At what share of Pt replaced by Pd does the lattice parameter c of PtSi2 (Pnnm) come to 2.8202 Å, within 0.0020 Å? Calculations with r2SCAN in VASP answer this. The runs are restricted to 0, 25, 50, 75 and 100 %.

At 100 % the result is 2.7717 Å. The next run uses 75 % and gives 2.7841 Å. It lies on the only remaining side, because the first run, at an extreme setting, was too low. A linear estimate places the target at about 2 %. The run at the nearest setting, 0 %, yields 2.8191 Å. The result matches the target of 2.8202 Å within the tolerance, so the search ends after three runs.

The following table lists all runs in chronological order.

```
share replaced (%)   c (Å)
100                 2.7717
75                  2.7841
0                   2.8191
```